Searching crystals that contain lead for a target effective electron mass

Among 13 crystals that contain lead, one with an effective electron mass of 0.26 mₑ is sought, within 0.02 mₑ. The candidates are calculated one by one with PBEsol in VASP 6.6.1.

For reference, the table gives the minimum direct gap of all candidates. The numbers are from earlier calculations.

| candidate | structure | minimum direct gap (eV) |
|---|---|---|
| KPbBr3 | Pnma | 3.303 |
| CsPbF3 | cubic perovskite | 2.597 |
| Sr2ZrPbO6 | P4/mmm | 1.270 |
| BaTiPb2O6 | P4mm | 1.056 |
| Ge2PbTe3 | P-3m1 | 0.431 |
| Pb4Te2SeS | R3m | 1.202 |
| Sc2SnPbO6 | R3 | 2.284 |
| CaTi2PbO6 | Amm2 | 2.630 |
| Si4PbC5 | P3m1 | 1.060 |
| Cs2Pb2I3Cl3 | P-4m2 | 1.450 |
| Sr3PbO4 | Pm-3m | 1.490 |
| MoPb2O5 | C2/m | 2.888 |
| Hg3Pb2SeS4 | Imm2 | 0.530 |

Among crystals that contain lead, a larger minimum direct gap usually goes with a larger effective electron mass. The search uses this to pick the next candidate. The first candidate is CaTi2PbO6. Its effective electron mass comes out as 0.76 mₑ. The result is above the target. The next candidate should have a smaller minimum direct gap. That is BaTiPb2O6, at 1.056 eV, which gives 0.25 mₑ. The search is complete after two runs. This crystal meets the target.